## Searching crystals that contain nickel for a chosen mean nearest-neighbour distance

Our task is to find a crystal. It should have a mean nearest-neighbour distance of 2.4778 Å, within 0.0080 Å. The candidates are 13 crystals that contain nickel, and we calculate them one by one with PBE in VASP. Before starting, look at the mean atomic mass. The table gives it for all candidates.

```
candidate          mean atomic mass (u)
Fe3Ni2 (R-3m)                     56.98
LaNiSi (I4_1md)                   75.23
Ni3Ir (R-3m)                      92.07
NiIr2Si6 (P-3m1)                  67.96
Al3NiPtRh (P4mm)                  72.94
ZnNi2Re (Pmmm)                    92.24
Ni2Cu (CdI2 type)                 60.31
NiPdSn2 (P-3m1)                  100.63
FeNi2Ge (P4/mmm)                  61.47
Ti4NiCu5 (P4/mmm)                 56.79
Al2CoNiRu (I4mm)                  54.53
FeCo2Ni (P-6m2)                   58.10
TiFeNiPt (Pmmm)                   89.37
```

We can use earlier results for crystals that contain nickel. In these, a higher mean atomic mass usually comes with a larger mean nearest-neighbour distance. So the mean atomic mass helps us choose. Our first choice is ZnNi2Re. For it we obtain 2.5558 Å. This result is too high. So we pick a crystal with a lower mean atomic mass. We choose LaNiSi, whose mean atomic mass is 75.23 u. It gives 2.6071 Å. Here the rule of thumb fails. LaNiSi moved us away from the target. The mean atomic mass does not explain everything. We continue. With the result above the target, the search moves to a lower mean atomic mass and takes Al2CoNiRu (54.53 u), which gives 2.4828 Å. That is a match. The crystal meets the target of 2.4778 Å, and the search ends after three runs.